For Si5Ge (Pmma), the question is which strain along [010] under uniaxial stress gives a volume per atom of 20.77 Å³, within 0.02 Å³. Calculations with PBE, run in Quantum ESPRESSO, are used to answer it. Calculations are available only at the following settings: -2.4, -1.6, -0.8 and 0 %.

Run one is made at 0 %. It gives 20.91 Å³. The value so far is too high. Since stretching a crystal usually gives it more volume, the next setting to try is -1.6 %, which gives 20.70 Å³.

From the last two runs, a linear estimate places the target at roughly -1.07 %. The next run is at -0.8 %, the closest available setting, and yields 20.81 Å³. Here the target falls in a gap. The results for the neighbouring settings -1.6 % and -0.8 % lie on either side of 20.77 Å³, and neither is within the tolerance. The nearest is -0.8 %, which gives 20.81 Å³. A linear estimate between the two places the target at roughly -1.09 %.

The complete set of runs described here is given in the table that follows, in chronological order.

```
strain (%)	volume per atom (Å³)
0	20.91
-1.6	20.70
-0.8	20.81
```